For ZrBr4 (P2/c), the question was which biaxial strain in the (001) plane would bring the volume per atom to 33.2 Å³, within 0.1 Å³. Runs with PET-OMat-S+D3(BJ) in UPET 0.3.1 were made to settle it. Calculations were limited to the settings -1.5, 0, +1.5 and +3 %.

Starting at 0 %, we found 32.4 Å³. Given a value that was too low, and given that stretching a crystal usually gives it more volume, the search moved to +3 %. The calculation returned 33.9 Å³. A straight line through the last two runs reached the target at about +1.6 %. The nearest available setting was +1.5 %, which gave 33.2 Å³. This fell within the tolerance, so the search was complete after three runs.